Target: a volume per atom of 15.835 Å³ for ZrHfTi2Si4Ge4 (C222), within 0.020 Å³, reached by adjusting the strain along [010] under uniaxial stress. Method: PBEsol, in GPAW. Calculations are available only at the following settings: -1.5, -0.75, 0, +0.75 and +1.5 %.

The first run, at 0 %, gives 15.764 Å³. The present result is too low, and stretching a crystal usually gives it more volume. This points to +1.5 % as the next setting. There the value comes out at 15.923 Å³.

A linear estimate from the last two points puts the target near +0.67 %, so the run is made at +0.75 %, the closest setting available, and gives 15.840 Å³. The deviation from the target is now within the tolerance. The search therefore ends after three runs.